### Selecting among crystals that contain fluorine by formation energy

Which of 12 crystals that contain fluorine has a formation energy of −0.9971 eV/atom, within 0.0900 eV/atom? The candidates were calculated one at a time with rVV10 in the unnamed code to answer this. For each candidate, the volume per atom is already known from previous calculations and is shown below.

| candidate | volume per atom (Å³) |
|---|---|
| AsNF2 (Cmc2_1) | 15.2 |
| PH2C8SF3 (P-1) | 12.3 |
| SrCdPF (P4/nmm) | 20.6 |
| La2SeCl2F2 (R-3m) | 22.9 |
| CsLiCdF4 (P4/mmm) | 19.9 |
| GeSnF4 (P2_1) | 16.5 |
| CuF2 (Pbca) | 11.2 |
| PTeH2C8F3 (P-1) | 13.4 |
| AgF2 (Pbca) | 14.2 |
| AuF2 (Pbca) | 15.8 |
| H7C14N2F (P-1) | 10.6 |
| BiTeF (P6_3mc) | 27.8 |

Earlier results for crystals that contain fluorine show that those with a larger volume per atom mostly have a lower formation energy, and this guided the choice of candidates.

GeSnF4 is taken first, and its formation energy comes to −2.3284 eV/atom. Since the result lies below the target, the next candidate has a smaller volume per atom. It is H7C14N2F, at 10.6 Å³, and it gives −0.0840 eV/atom. A linear estimate from the two latest results places the target near a volume per atom of 13.0 Å³, so PTeH2C8F3, whose volume per atom of 13.4 Å³ is the closest among those remaining, is next. It gives −0.2765 eV/atom. Since the result lies above the target, the next candidate has a larger volume per atom. It is AuF2, at 15.8 Å³, and it gives −0.9382 eV/atom. The value is close enough to −0.9971 eV/atom to identify this crystal as the one sought, after four runs.